A target change in volume per atom among hafnium-doped crystals that contain nitrogen

This search goes through 11 hafnium-doped crystals that contain nitrogen to find a change in volume per atom of 0.4 %, within 0.1 %. One candidate is calculated at a time, using PBEsol in the unnamed code.

Known values of the distance to the site's neighbours, from earlier calculations, are listed for each candidate below.

```
candidate  crystal structure                                                               defect  mean distance to neighbours (Å)
Ti2InN              P6_3/mmc                                           Hf-doped, cell of 32 atoms                            2.169
InN                 wurtzite                                           Hf-doped, cell of 36 atoms                            2.062
YZrN2                   R-3m                                           Hf-doped, cell of 28 atoms                            2.258
MoN                 P6_3/mmc                                           Hf-doped, cell of 72 atoms                            2.222
YSc2InN4              I4/mmm                                           Hf-doped, cell of 32 atoms                            2.266
TiNbCN                   R3m                                           Hf-doped, cell of 28 atoms                            2.201
ZrN                rock salt                                           Hf-doped, cell of 32 atoms                            2.243
YScN2                   C2/m                                           Hf-doped, cell of 32 atoms                            2.248
NbN                   I4_1md                                           Hf-doped, cell of 36 atoms                            2.245
YAl4N5                  C2/m                                           Hf-doped, cell of 60 atoms                            2.173
NbWCN                   Pmm2  Hf-doped, −4.5% biaxial strain in the (010) plane, cell of 32 atoms                            2.200
```

The search relies on a trend seen in earlier results for hafnium-doped crystals that contain nitrogen. Those with a larger distance to the site's neighbours mostly have a smaller change in volume per atom. The first calculation, for Hf-doped YSc2InN4, gives 0.0 %. Since the value is too low, Hf-doped ZrN is chosen next for its smaller distance to the site's neighbours, 2.243 Å. It gives −0.2 %. This is against the rule of thumb: Hf-doped ZrN lies further from the target. Other factors besides the distance to the site's neighbours matter. The search continues. Since the value is too low, Hf-doped TiNbCN is chosen next for its smaller distance to the site's neighbours, 2.201 Å. It gives 1.7 %. A linear estimate through the last two points gives a distance to the site's neighbours of about 2.230 Å. The nearest candidate still untried is Hf-doped MoN, at 2.222 Å, and it gives 0.4 %. This is the crystal the search was aiming for.